## Which biaxial strain in the (11-20) plane brings Nb4CN3 (P-3m1) to the wanted volume per atom?

We calculate the volume per atom of Nb4CN3 (P-3m1) with PBE in SIESTA at several values of the biaxial strain in the (11-20) plane, and stop when it reaches 10.63 Å³ within 0.02 Å³. We restrict the search to -2.4, -1.6, -0.8 and 0 %, since the setup allows runs at these settings only.

At -2.4 %, the first calculation yields 10.57 Å³. The result so far is too low. Since stretching a crystal usually gives it more volume, the search moves to -0.8 %, which gives 10.80 Å³. With the target bracketed by -2.4 % and -0.8 %, we choose -1.6 % next and obtain 10.68 Å³. No setting meets the tolerance. The neighbouring settings -2.4 % and -1.6 % bracket 10.63 Å³, and -1.6 % comes closest with 10.68 Å³. Interpolating linearly between them puts the target at about -1.96 %.